This memo describes a search among 12 films that contain lithium for a crystal whose work function is 3.277 eV, within 0.060 eV. Each candidate is calculated in turn with PBE in VASP. The following table gives the mean nearest-neighbour distance of the candidates, based on earlier calculations.

| candidate | crystal structure | film | mean nearest-neighbour distance (Å) |
|---|---|---|---|
| Li3Be5In2As5(100) | – | 9 Å, In at the surface | 2.440 |
| LiCoAs(100) | P4/nmm | 9.4 Å | 2.407 |
| LiAg(001) | – | 9 Å, Ag at the surface | 2.777 |
| CaLiMg2(110) | P4/mmm | 7.7 Å | 3.043 |
| LiYAlSi2(100) | Imm2 | 8.1 Å | 2.607 |
| Li2AgAu2(001) | – | 7 Å, Li at the surface | 2.674 |
| Li2MgAu2Sn(10-10) | – | 8 Å, Mg at the surface | 2.791 |
| LiCu3(100) | I4/mmm | 5.5 Å | 2.490 |
| Li3Mg2(110) | C2/m | 9.1 Å | 2.916 |
| LiNiO2(001) | I4_1/amd | 6.3 Å | 1.940 |
| LiFeO2(001) | I4_1/amd | 6.3 Å | 2.021 |
| LiPd2Sb(110) | Heusler | 4.5 Å | 2.664 |

The selection is guided by a trend seen in earlier results for films that contain lithium: a larger mean nearest-neighbour distance mostly comes with a smaller work function.

We start with CaLiMg2(110), which gives 3.076 eV.

That is too low. A candidate with a smaller mean nearest-neighbour distance is needed, so Li2MgAu2Sn(10-10) (2.791 Å) comes next and gives 3.978 eV.

A straight line through the last two results puts the target at a mean nearest-neighbour distance of about 2.987 Å. Of the candidates left, Li3Mg2(110) comes nearest, at 2.916 Å, and it gives 3.243 eV.

This crystal meets the requirement, and the search ends here.